To find a crystal among 14 crystals of space group R-3m that contain germanium whose density of states near the Fermi level is 0.71 states/eV per atom, within 0.02 states/eV per atom, we run PBE calculations in CP2K for one candidate at a time.

For each candidate the volume per atom is already known from earlier calculations. These values are collected below.

```
candidate   volume per atom (Å³)
ZrTaGe2                   19.325
ZrMoGe2                   18.816
Ir4SiGe                   15.598
GeSn                      30.535
Ta2Nb2WGe5                18.031
Ti2Ge                     18.366
NiRuGe4                   16.902
Ni4SiGe                   13.181
Nb2GeC                    14.897
HfTiGe2                   18.914
ZrTiGe2                   19.108
TiTaGe2                   17.830
Ge3Sn2                    29.258
SiGe2Sn                   26.071
```

Earlier results for crystals of space group R-3m that contain germanium show that those with a larger volume per atom mostly have a lower density of states near the Fermi level. This guides the choice of the next candidate.

Starting with Ge3Sn2, we obtain 0.07 states/eV per atom.

The value lies below the target, so the next candidate should have a smaller volume per atom. We choose Ir4SiGe (15.598 Å³) and obtain 0.90 states/eV per atom.

A straight line through the last two results puts the target at a volume per atom of about 18.725 Å³. Of the remaining candidates, ZrMoGe2 comes nearest with 18.816 Å³, and it gives 0.71 states/eV per atom.

This is the crystal we wanted, and the search ended after three runs.